The biaxial strain in the (100) plane is sought at which Ta2O5 (Cmmm) has a mean nearest-neighbour distance of 1.942 Å (tolerance 0.001 Å). Runs are done with PET-OMAD-S in UPET 0.3.1. Runs can only be made at the following settings: -2, -1, 0, +1 and +2 %.

Starting at −1 %, the result is 1.928 Å. Status: the value is too low. It is known that stretching a crystal usually moves its atoms apart. Setting +1 % lies on the side this indicates, and its result is 1.942 Å. This is within tolerance of the target, and the search ends.